The search described here concerns the biaxial strain in the (010) plane at which the in-plane stress of Sc2AlGaO6 (Cm) attains 7.6 GPa, allowing a deviation of 0.8 GPa. It relies on calculations with PET-OMat-S, run in UPET 0.3.1. Only the settings -2.4, -1.2, +1.2 and +2.4 % are accessible to calculation.

The starting point is -1.2 %, which gives -4.3 GPa. The result so far is too low. The relation that more stretching needs more tensile stress determines the side on which the search continues, and the calculation at +1.2 % yields 4.1 GPa. A straight line through the last two runs reaches the target at about +2.2 %. The nearest available setting is +2.4 %, which gives 7.9 GPa. At +2.4 %, the calculation gives 7.9 GPa, which meets the target. This completes the search after three runs.